### Finding a crystal with a set minimum optical phonon frequency among crystals of space group R3 that contain sulfur

This search runs through 12 crystals of space group R3 that contain sulfur one by one. It stops at a minimum optical phonon frequency of 30.4 cm⁻¹, within 4.0 cm⁻¹. All calculations use MACE-MPA-0 in MACE 0.3.16. Each candidate's mean atomic mass is listed below. No calculation is needed for it.

```json
[
  {"candidate": "Ni4P3S5", "mean atomic mass (u)": 40.67},
  {"candidate": "ZrAg2WS6", "mean atomic mass (u)": 68.32},
  {"candidate": "TiAg2WS6", "mean atomic mass (u)": 63.98},
  {"candidate": "Ni3SO6", "mean atomic mass (u)": 30.41},
  {"candidate": "MnSnS3", "mean atomic mass (u)": 53.97},
  {"candidate": "Sc2GaInS6", "mean atomic mass (u)": 46.68},
  {"candidate": "Al2In2S3O3", "mean atomic mass (u)": 42.78},
  {"candidate": "Ag2WSnS6", "mean atomic mass (u)": 71.06},
  {"candidate": "NaLiTa2S6", "mean atomic mass (u)": 58.42},
  {"candidate": "Li2TaOsS6", "mean atomic mass (u)": 57.74},
  {"candidate": "Sc2AlInS6", "mean atomic mass (u)": 42.41},
  {"candidate": "HfAg2WS6", "mean atomic mass (u)": 77.04}
]
```

Earlier results for crystals of space group R3 that contain sulfur show a trend. Those with a higher mean atomic mass mostly have a lower minimum optical phonon frequency. This guides the choice. The first candidate is ZrAg2WS6. Its minimum optical phonon frequency comes out at 43.8 cm⁻¹. The value lies above the target. A candidate with a higher mean atomic mass is needed. Ag2WSnS6, at 71.06 u, gives 29.3 cm⁻¹. This is the crystal sought. The search ends after two runs.